# The elastic constant C12 of crystals that contain gold: a screening study

Among 10 crystals that contain gold, a crystal with an elastic constant C12 of 93.16 GPa, within 4.00 GPa, is sought. Each candidate is calculated in turn with PBEsol using VASP.

Values of formation energy for all candidates are available from previous calculations:

| candidate | structure | formation energy (eV/atom) |
|---|---|---|
| AuRhSn2 | P-3m1 | -0.370 |
| AlAuS2 | P6_3/mmc | -0.743 |
| ZnAu3 | Cu3Au type | -0.130 |
| Nb7Au | Im-3m | -0.068 |
| AuSn3 | Cu3Au type | 0.004 |
| CaAuAs | half-Heusler | -0.724 |
| CdAu3 | Cu3Au type | -0.128 |
| AuPt | R-3m | 0.027 |
| Li2GaAu | F-43m | -0.520 |
| TiAlAu | half-Heusler | -0.463 |

The choice of candidates follows a trend seen in earlier results for crystals that contain gold, where a higher formation energy mostly goes with a higher elastic constant C12. For AuPt, the first candidate, the elastic constant C12 comes out as 183.26 GPa. Too high. Moving to a lower formation energy, the next candidate is Li2GaAu (-0.520 eV/atom), with a result of 61.84 GPa. A linear estimate based on the last two results points to a formation energy of about -0.379 eV/atom, and AuRhSn2, the nearest remaining candidate at -0.370 eV/atom, yields 113.49 GPa. Linear estimation from the last two results places the target near a formation energy of -0.429 eV/atom. The closest remaining candidate is TiAlAu, at -0.463 eV/atom, which gives 102.78 GPa. The search ends without a match. From the results so far and the rule that guided the search, the wanted crystal should have a formation energy between -0.520 eV/atom and -0.463 eV/atom, but none of the untried candidates lies in that interval. The closest result was that of TiAlAu, at 102.78 GPa.